The aim is to locate the thickness of a film with (001) faces for which the electron affinity of Na4SnS4 (P-42_1c) comes to 3.831 eV within 0.002 eV, using PBE in Quantum ESPRESSO 7.5. The calculations can only be done at 3.5, 7, 10.5 and 14 Å, not at values in between.

A first calculation at 14 Å comes out at 3.868 eV.

The first run used the setting at the very end of the range, and its result was too high, so the search continued with the settings on the only side left, beginning with 10.5 Å. It gave 3.831 eV.

This is close enough to the target of 3.831 eV, and the search ends after two runs.